Here we search among 9 crystals that contain lanthanum for a crystal with a degree of spin polarisation near the Fermi level of 90.68 %, give or take 2.00 %. Each candidate is calculated separately with AM05 in SIESTA 5.4.2. The geometry of each crystal was taken from a previous relaxation, which used PBEsol as its method.

We already know the mean atomic mass for all candidates, and it is listed below.

| candidate | structure | mean atomic mass (u) |
|---|---|---|
| La2CrO4 | I4/mmm | 56.26 |
| LaMnSi | P4/nmm | 73.98 |
| LaMnSi2 | Cmcm | 62.50 |
| La2HfCoO6 | P4/mmm | 61.12 |
| La2ZrCoO6 | P4/mmm | 52.40 |
| La2FeO4 | I4/mmm | 56.81 |
| La2ScFeO6 | P4/mmm | 47.46 |
| LaVO3 | R-3c | 47.57 |
| LaMn2Ge2 | I4/mmm | 78.81 |

For crystals that contain lanthanum, earlier results suggest that a higher mean atomic mass usually goes together with a lower degree of spin polarisation near the Fermi level. This gives us a useful hint about which candidate to try next. Our first choice is La2FeO4. Its degree of spin polarisation near the Fermi level turns out to be 39.26 %. This is too low, so we next try a crystal with a lower mean atomic mass: LaVO3, whose mean atomic mass is 47.57 u. It gives 90.05 %. With this result we have found the crystal we were after, and no further calculations are needed. In total, the search for 90.68 % took two runs.